Band gap among crystals that contain gallium

The question addressed here is which of 11 crystals that contain gallium has a band gap of 1.6 eV, within 0.1 eV. The band gap is calculated for one candidate at a time with LDA in FLEUR. The atomic positions and cell shapes were taken from earlier relaxations carried out with r2SCAN.

The candidates and their known values of the mean atomic mass are presented in the following table.

| candidate | structure | mean atomic mass (u) |
|---|---|---|
| GaRh | CsCl type | 86.3 |
| GaInO3 | R3c | 46.5 |
| GaN | zinc blende | 41.9 |
| AlGaSbP | Cm | 62.4 |
| Nb3Ga | Pm-3n | 87.1 |
| AlGaIn2AsP3 | Cm | 61.8 |
| ZnGaCuSe3 | Cm | 72.6 |
| GaInN2 | P3m1 | 53.1 |
| Ga4C | Pm-3m | 58.2 |
| AlGa2InP4 | P-42m | 50.6 |
| GaIn2AsP2 | P3m1 | 72.7 |

The choice of candidates rests on earlier findings for crystals that contain gallium, according to which their mean atomic masses and band gaps mostly vary in opposite directions.

1. For GaIn2AsP2, the first candidate, the band gap is found to be 0.0 eV.
2. Because this value is below the target, the next calculation concerns GaN, whose mean atomic mass is lower, at 41.9 u. It returns 1.8 eV.
3. According to a straight line through the two most recent results, the target corresponds to a mean atomic mass of about 45.3 u. The candidate closest to this value is GaInO3, with 46.5 u, and it produces 1.7 eV.

This crystal is therefore the one sought, and the search concludes.